# Progress report: searching crystals that contain potassium for a given density

My aim is a crystal among 9 crystals that contain potassium with a density of 3.405 g/cm³, give or take 0.200 g/cm³. I run r2SCAN calculations in VASP 6.6.1 for one candidate after another.

For every candidate I already have the mean atomic mass, given in this table.

| candidate | mean atomic mass (u) |
|---|---|
| K5AgSe3 (P-62m) | 60 |
| KLiZnTe2 (I-4m2) | 73 |
| K8SeS3 (Pm-3m) | 41 |
| KHf2FeO6 (Amm2) | 55 |
| KMnF3 (cubic perovskite) | 30 |
| KLaTaFeO6 (F-43m) | 51 |
| KBaTa2O6 (Fm-3m) | 63 |
| K2NbBiO6 (Pmm2) | 48 |
| KPO3 (R3m) | 24 |

I used a trend from earlier results for crystals that contain potassium. Those with a higher mean atomic mass mostly also have a higher density.

I started with K2NbBiO6. Its density comes out as 5.722 g/cm³. Since the result is too high, I moved to KPO3, whose mean atomic mass is lower at 24 u. The result is 2.377 g/cm³. From a linear estimate over the last two runs, the mean atomic mass should be about 31 u. The closest remaining candidate is KMnF3 at 30 u, which gives 3.424 g/cm³. This crystal meets the target of 3.405 g/cm³, and I stopped the search here.